# Search over biaxial strain in the (0001) plane for a chosen strain normal to the plane of GaInP2 (R3m)

The question for this entry: at which biaxial strain in the (0001) plane does the strain normal to the plane of GaInP2 (R3m) reach -0.50 %, within 0.09 %? We answer it with PBE calculations in VASP. Runs are possible only at -2, -1, +1 and +2 %.

Our first setting is +2 %. It gives -0.90 %. The current result is too low. It helps to recall that a crystal that is stretched in a plane usually gets thinner across it. Following that, we moved to -1 %, with a result of 0.45 %. A straight line through the last two runs reaches the target at about +1.1 %. The nearest setting we can use is +1 %, and it gives -0.47 %. That meets the target of -0.50 % within the tolerance, so no further runs are needed.